Search over strain along [0001] under uniaxial stress for a target volume per atom of FeBO3 (R-3c)

The target was a volume per atom of 9.026 Å³, within 0.010 Å³, for FeBO3 (R-3c), to be reached by choosing the strain along [0001] under uniaxial stress. The calculations were done with r2SCAN in VASP 6.6.1. No runs were possible at settings other than -2, -1, 0, +1 and +2 %.

The starting point was +1 %, where the value came out as 8.971 Å³.

The last value was too low. The next setting, +2 %, was taken from the side indicated by the fact that stretching a crystal usually gives it more volume, and the run gave 9.024 Å³.

That value was close enough to 9.026 Å³, and the search stopped there, having taken two runs.